# Which biaxial strain in the (10-10) plane brings Ti4W5 (P-3m1) to the wanted volume per atom?

We calculate the volume per atom of Ti4W5 (P-3m1) with EAM in LAMMPS at several values of the biaxial strain in the (10-10) plane, and stop when it reaches 16.172 Å³ within 0.040 Å³. At present the workflow accepts just the settings -2, -1, 0, +1 and +2 %.

We begin with a run at 0 %, which gives 16.583 Å³.

The current value is too high, and stretching a crystal usually gives it more volume. The next run therefore uses -2 % and returns 16.191 Å³.

This is within the tolerance, so the search ends.